The aim was to find the shear strain between [100] and [010] at which the mean nearest-neighbour distance of Mg7ZnO8 (P2/m) reached 2.1157 Å, within 0.0008 Å. Each run was a PET-OMat-S calculation in UPET. Only 0, +1.2, +2.4 and +3.6 % were available as settings for the runs.

The search began at +3.6 %, which gave 2.1088 Å. Starting from an extreme setting gave a value that was too low. With every remaining setting on one side, +1.2 % was tried next, and the result was 2.1214 Å.

From the last two runs, a linear estimate placed the target near +2.3 %. The closest setting that could be used was +2.4 %, where the value was 2.1157 Å. Since this lay within the tolerance, the search was complete.